# Searching crystals of space group P6_3/mmc that contain nitrogen for a chosen minimum direct gap

The aim was to find, among 11 crystals of space group P6_3/mmc that contain nitrogen, one whose minimum direct gap is 1.4 eV to within 0.1 eV, calculating candidates one after another with r2SCAN in the unnamed code. Earlier calculations give the mean nearest-neighbour distance of each candidate, listed below.

```
candidate  mean nearest-neighbour distance (Å)
AlN                                     1.9009
ScN                                     2.1435
MgCN2                                   1.4668
ZnWN2                                   2.1353
Hf2SN2                                  2.2513
Zr2SN2                                  2.2729
YN                                      2.3200
ZnMoN2                                  2.1305
MgMoN2                                  2.1258
MgWN2                                   2.1298
Mg3N2                                   2.0662
```

For crystals of space group P6_3/mmc that contain nitrogen, earlier results show a smaller minimum direct gap mostly where the mean nearest-neighbour distance is larger, so this trend guides the search.

1. A first calculation for MgMoN2 yields a minimum direct gap of 1.8 eV.
2. Since the result is too high, we chose Hf2SN2, whose mean nearest-neighbour distance is larger at 2.2513 Å, and obtained 2.3 eV.
3. Against the rule of thumb, Hf2SN2 took the value further from the target, which shows that the mean nearest-neighbour distance alone does not decide the outcome. The search went on. Since the result is too high, we chose YN, whose mean nearest-neighbour distance is larger at 2.3200 Å, and obtained 1.4 eV.

The target, 1.4 eV, is thus matched within the tolerance, and the search ends with this crystal after three runs.